### Searching over the pressure for a target volume per atom in Ge5Sn3 (Pm)

This section shows how the pressure needed for a volume per atom of 26.79 Å³ in Ge5Sn3 (Pm) can be found by calculation. We accept a deviation of 0.05 Å³ and use PBEsol in the unnamed code. Only the settings 0, 0.5, 1 and 2 GPa are available for the calculations.

Our starting point is 0 GPa, which gives 27.13 Å³. The current value is too high. From physics we expect the following: pressure lowers the volume per atom. Following this, we continue with 0.5 GPa and obtain 26.89 Å³. We moved the right way, but not far enough. The next run is therefore at 1 GPa, further on, and gives 26.66 Å³. The results for 0.5 GPa and 1 GPa bracket the target of 26.79 Å³, and there is no setting between them. Neither result lies within the tolerance. The best we can report is 0.5 GPa, which gives 26.89 Å³, together with a linear estimate of about 0.72 GPa for the setting that would meet the target.